Finding the biaxial strain in the (0001) plane at which SnPbO2 (R3m) reaches a target minimum direct gap

Here is how I found the biaxial strain in the (0001) plane at which SnPbO2 (R3m) has a minimum direct gap of 1.293 eV, to within 0.007 eV. All runs were done with LDA in Quantum ESPRESSO. The crystal structures themselves had been relaxed beforehand with PBE. Runs are possible only at -3, -1.5, 0, +1.5 and +3 %, so that is the set of settings to choose from.

The first setting was 0 %, with a result of 1.267 eV.
This was below the target, but with only one run I could not tell which direction to take, so I tried +1.5 % next and got 1.298 eV.
Since this lies within the tolerance, the search was complete after two runs.